Which of 11 crystals of space group Cm has a band gap of 2.1 eV, within 0.1 eV? To find out, the band gap is calculated for one candidate at a time with r2SCAN in VASP 6.6.1. The mean atomic mass is already known for every candidate, and the table below lists it.

```
candidate  mean atomic mass (u)
In6AsP5                    76.6
AlGa4InN6                  42.1
Si4PbC5                    38.0
Ta2VW3C6                   86.4
Y3Sc2InN6                  46.3
TaMoAs4                    96.1
Cd6Te5Se                  116.0
Zr2SiGeO8                  34.3
Si3Ge3Sn2                  67.4
Mg2CdGeO4                  37.2
ZnGe2SnN4                  48.2
```

Earlier results for crystals of space group Cm show that those with a higher mean atomic mass mostly have a smaller band gap. This trend guides the choice of which candidate to try next.

Our first calculation is for Si3Ge3Sn2, and it returns a band gap of 0.0 eV. The result falls short of the target. We therefore choose Zr2SiGeO8, with its lower mean atomic mass of 34.3 u, and the calculation gives 4.0 eV. From the last two points, a straight line reaches the target at a mean atomic mass of about 50.0 u. We therefore calculate ZnGe2SnN4, whose mean atomic mass of 48.2 u is closest, and obtain 0.4 eV. A linear estimate from the last two results places the target at a mean atomic mass of roughly 41.6 u. Among those left, AlGa4InN6, with 42.1 u, is nearest, and its result is 2.1 eV. This is within the tolerance around the target of 2.1 eV, so the crystal sought has been found.